Which of 13 crystals that contain palladium has a minimum direct gap of 0.9 eV, within 0.1 eV? To answer this, I calculated the minimum direct gap of one candidate after another with PBE in CP2K 2026.2. Earlier calculations provide the mean nearest-neighbour distance for each candidate, as listed in the following table.

| candidate | mean nearest-neighbour distance (Å) |
|---|---|
| Cs4PdPtF12 (R-3m) | 2.2600 |
| Rb2PdCl6 (Fm-3m) | 2.6384 |
| Li4PdPtF12 (R-3m) | 1.9749 |
| La2PdO4 (Cmce) | 2.2537 |
| NaLiPdH4 (I-4m2) | 1.8696 |
| Ca4PdO6 (R-3c) | 2.1892 |
| Sr2PdTeO6 (I4/m) | 2.1525 |
| KAgPdBr4 (Pmmm) | 2.7154 |
| ZrTiPd2Sn2 (P-4m2) | 2.7357 |
| Mg4PdO6 (R-3c) | 2.0439 |
| Rb2PdCl4 (P4/mmm) | 2.6597 |
| Cs2PdCl4 (P4/mmm) | 2.7141 |
| K2PdH4 (I4/mmm) | 2.0111 |

I picked the next candidate using a trend seen in earlier results for crystals that contain palladium, where those with a larger mean nearest-neighbour distance mostly have a smaller minimum direct gap. The first candidate is K2PdH4, whose minimum direct gap comes out as 2.5 eV. The value is above the target. Moving to a larger mean nearest-neighbour distance, I calculated ZrTiPd2Sn2, whose mean nearest-neighbour distance is 2.7357 Å, and found 0.5 eV. The last two results, joined by a straight line, point to a mean nearest-neighbour distance of about 2.5908 Å. Among those left, Rb2PdCl6 is closest, at 2.6384 Å. It yields 1.2 eV. Drawing a straight line through the two most recent results gives a mean nearest-neighbour distance of roughly 2.6801 Å. I therefore calculated Rb2PdCl4 (2.6597 Å), the nearest candidate left, and obtained 1.5 eV. The result of Rb2PdCl4 departs from the expected trend and moves away from the target, so more than the mean nearest-neighbour distance is involved. The search went on. Since the result exceeds the target, the next candidate has a larger mean nearest-neighbour distance. I took KAgPdBr4 (2.7154 Å) and obtained 0.8 eV. That is within the tolerance of the target, and I stopped the search at this crystal.